Selecting from crystals that contain scandium by mean nearest-neighbour distance

The task is to find which of 15 crystals that contain scandium has a mean nearest-neighbour distance of 2.0850 Å, within 0.0400 Å. The mean nearest-neighbour distance is calculated for one candidate at a time with PET-OMAD-S in UPET 0.3.1. The table below lists the mean atomic mass of each candidate, which is already known.

| candidate | structure | mean atomic mass (u) |
|---|---|---|
| ScAlGaInO6 | R3 | 35.25 |
| ScZn2 | I4/mmm | 58.57 |
| ScGa3In2N6 | P3m1 | 47.32 |
| Sc2Al3Ga3N8 | Pm | 30.76 |
| ScNbSe3 | R-3 | 74.96 |
| ScTi6Mo | P-6m2 | 53.51 |
| YSc3AlN5 | Cm | 32.08 |
| ScTaPb2S6 | C2/m | 83.27 |
| Sc3AlN4 | Pm | 27.23 |
| ScAl3 | Cu3Au type | 31.48 |
| NaScZn4N4 | P2/m | 38.55 |
| ScAuSi | P-62m | 90.00 |
| Sc2AlIn2N5 | R-3m | 41.66 |
| ScTaGa2 | Pmm2 | 91.34 |
| Sc3AlN4 | P2/c | 27.23 |

For crystals that contain scandium, earlier results suggest that the mean nearest-neighbour distance is mostly larger when the mean atomic mass is higher. The choice of candidates follows this trend.

The first candidate is ScZn2, and its mean nearest-neighbour distance comes out as 2.7012 Å. Since the value is too high, we pick Sc3AlN4 (Pm), whose mean atomic mass is lower at 27.23 u. The calculation gives 2.0396 Å. Drawing a straight line through the last two results, we expect the target near a mean atomic mass of 29.38 u. The closest remaining candidate is Sc2Al3Ga3N8 at 30.76 u, which gives 1.9321 Å. With Sc2Al3Ga3N8, the value moved away from the target instead of toward it. The mean atomic mass alone does not decide the outcome, and we continue. Since the value is too low, we pick Sc2AlIn2N5, whose mean atomic mass is higher at 41.66 u. The calculation gives 2.2154 Å. A linear estimate based on the last two results points to a mean atomic mass of about 36.64 u. The nearest candidate still available is ScAlGaInO6, with 35.25 u. It gives 1.9470 Å. Fitting a straight line to the last two results places the target at a mean atomic mass of about 38.55 u. NaScZn4N4, at 38.55 u, is the closest of those left, and its result is 2.0636 Å. Since this matches 2.0850 Å within the tolerance, the search ends with this crystal.